The goal is a volume per atom of 7.72 Å³ for GeC5 (P3m1), with a tolerance of 0.02 Å³, and the setting we vary is the biaxial strain in the (0001) plane. Each run is a GFN1-xTB calculation in tblite. We can only run the calculation at a fixed set of settings, namely -1.2, 0, +1.2 and +2.4 %.

The first run, at 0 %, gives 7.58 Å³. The current value is too low. It is known that stretching a crystal usually gives it more volume. Following that, the next setting is +2.4 %, with a result of 7.88 Å³. A straight line through the last two results hits the target at roughly +1.1 %. The nearest setting to that is +1.2 %, which gives 7.73 Å³. Since this is within the tolerance of the target value, there is no need for another run.